We search 12 gallium-doped crystals for one with a maximum gap near the Fermi level of 5.9 eV, within 0.2 eV. Each candidate is calculated in turn with r2SCAN in VASP.

The table below lists the distance to the site's neighbours of each candidate, taken from earlier calculations.

```
candidate  crystal structure                      defect  mean distance to neighbours (Å)
AlCdAsSe                 R3m  Ga-doped, cell of 28 atoms                             2.48
WSnO4                  P2_13  Ga-doped, cell of 24 atoms                             1.93
Mg6ZnO7                 C2/m  Ga-doped, cell of 42 atoms                             2.13
ZnSnO3                   R-3  Ga-doped, cell of 40 atoms                             2.06
Cd3HgSeS3                R3m  Ga-doped, cell of 32 atoms                             2.38
MgHg3Te4               I-42m  Ga-doped, cell of 32 atoms                             2.71
RuSi                   P2_13  Ga-doped, cell of 32 atoms                             2.73
SiO2                  P3_121  Ga-doped, cell of 27 atoms                             1.81
ZrSiC2                  P3m1  Ga-doped, cell of 32 atoms                             2.11
Al3BAs4                  R3m  Ga-doped, cell of 32 atoms                             2.42
Si7Ge6C                   R3  Ga-doped, cell of 28 atoms                             2.41
AlN                 wurtzite  Ga-doped, cell of 48 atoms                             1.95
```

In earlier results for gallium-doped crystals, a larger distance to the site's neighbours usually came with a smaller maximum gap near the Fermi level. The search makes use of this.

First we calculate Ga-doped WSnO4 and obtain 1.6 eV. The result is below the target. Next is Ga-doped SiO2, with a smaller distance to the site's neighbours of 1.81 Å, which gives 5.9 eV. This crystal meets the target of 5.9 eV, so the search stops after two runs.